To identify which of 9 crystals of four elements had a transverse speed of sound of 3.461 km/s within 0.060 km/s, the candidates were calculated individually with SevenNet-l3i5+D3(BJ) in SevenNet. The following table gives the mean atomic mass of each candidate, which was known before the search began.

```
candidate           mean atomic mass (u)
ScTaPb2O6 (Amm2)                    73.6
NaSn2BiO6 (P4/mmm)                  56.5
RbHf2AlO6 (P4/mmm)                  56.5
Ca2TaAlO6 (P4/mmm)                  38.4
Hf2GeSnO8 (Immm)                    56.4
MgHfTiO5 (C2/m)                     41.3
Ge3SnBi4O14 (R-3m)                  63.5
Mg4Al6SO12 (I-43m)                  21.0
Mg2SiGeN4 (Pc)                      25.7
```

Earlier results for crystals of four elements showed that those with a higher mean atomic mass mostly had a lower transverse speed of sound, and this guided the choice of candidates.

The first calculation, for Ca2TaAlO6, yielded 4.316 km/s. Being too high, the result led to the choice of NaSn2BiO6, a crystal with a higher mean atomic mass of 56.5 u, which yielded 3.184 km/s. A linear estimate based on the last two results gave a mean atomic mass of about 52.1 u. The candidate Hf2GeSnO8, with 56.4 u, was closest and resulted in 3.467 km/s. The crystal was therefore the one sought, and the search concluded.